**Tuning the volume per atom of GaN (zinc blende) through the share of N replaced by P**

To find the share of N replaced by P at which GaN (zinc blende) attains a volume per atom of 18.08 Å³, within 0.50 Å³, we performed a series of PET-OMat-S calculations with UPET 0.3.1. Since runs are possible only at 0, 25, 50, 75 and 100 %, the answer is restricted to these values.

The first calculation, at 50 %, gives 15.96 Å³.

The value is below the target, but a single point cannot reveal which way to move, so a further calculation at 25 % was performed. It gives 13.83 Å³.

The straight line defined by the last two results crosses the target at approximately 75 %, so the next run was made at 75 %, the nearest available setting. It yields 18.30 Å³.

The result is thus within the tolerance, and the search concluded after three runs in total.